The task: find, among 16 crystals of space group P6_3/mmc, a crystal whose density is 3.1 g/cm³ within 0.4 g/cm³. We run BLYP in VASP 6.6.1, one candidate at a time.

This table gives the known mean atomic mass for every candidate.

```
candidate  mean atomic mass (u)
Fe                         55.8
Na3Bi                      69.5
Sn                        118.7
Be                          9.0
B                          10.8
Li                          6.9
Rh                        102.9
Na                         23.0
Ni                         58.7
Sc                         45.0
Nb                         92.9
Mg                         24.3
Ag                        107.9
Rb                         85.5
Ba                        137.3
Re                        186.2
```

The choice follows a trend seen for crystals of space group P6_3/mmc. Earlier results show that a higher mean atomic mass mostly comes with a higher density.

Starting with Ag, we get 9.3 g/cm³. That is too high, so the next pick has a lower mean atomic mass: Sc, at 45.0 u. It gives 3.0 g/cm³. So this crystal is the one we were looking for.